### Finding the pressure that gives LaScO3 (P3m1) the wanted volume per atom

Task: find the pressure at which the volume per atom of LaScO3 (P3m1) reaches 12.969 Å³, within 0.050 Å³. We answer this with PBEsol calculations in Quantum ESPRESSO. Pick the setting from this list: 0, 3, 6 and 12 GPa. Other values cannot be run.

At 0 GPa, the first run gives 13.571 Å³. With 6 GPa we get 12.986 Å³. We chose this setting because the last value was too high and pressure lowers the volume per atom. The result is within the tolerance. The search is done.